# Matching a target bulk modulus within a set of crystals of space group Cm

Which of 11 crystals of space group Cm has a bulk modulus of 110 GPa, within 6 GPa? We calculate the bulk modulus with PET-OMat-S in UPET, one candidate at a time. Here is the volume per atom for each candidate, taken from earlier calculations.

<table>
<tr><th>candidate</th><th>volume per atom (Å³)</th></tr>
<tr><td>Ge6Te5Se</td><td>27.7</td></tr>
<tr><td>GaMo4Se4S4</td><td>19.3</td></tr>
<tr><td>MnSnSbAsO8</td><td>14.2</td></tr>
<tr><td>Al5Cu4Ag</td><td>14.8</td></tr>
<tr><td>Si3Pb2C5</td><td>13.3</td></tr>
<tr><td>HfCrAs4</td><td>17.8</td></tr>
<tr><td>Pt3Ir5Si8</td><td>14.8</td></tr>
<tr><td>Ni3CuSn2Bi</td><td>17.5</td></tr>
<tr><td>Si3Ge5Sn2</td><td>24.8</td></tr>
<tr><td>ZrTa2Co8Ir</td><td>12.7</td></tr>
<tr><td>Zn4Be2Se3S3</td><td>19.7</td></tr>
</table>

Earlier results for crystals of space group Cm give a useful rule. A larger volume per atom mostly comes with a lower bulk modulus. So the volume per atom guides the choice.

The first candidate is MnSnSbAsO8. Its bulk modulus comes out at 60 GPa. Too low. We move to a smaller volume per atom and pick ZrTa2Co8Ir, whose volume per atom is 12.7 Å³. This gives 212 GPa. From a straight line through the two most recent points, a volume per atom of about 13.7 Å³ is expected to meet the target. Among those left, Si3Pb2C5 (13.3 Å³) is nearest, and its result is 149 GPa. The search ends here without a match. The results so far and the search rule place the wanted volume per atom between 13.3 Å³ and 14.2 Å³. No untried candidate falls in that range. The closest result is that of Si3Pb2C5, at 149 GPa.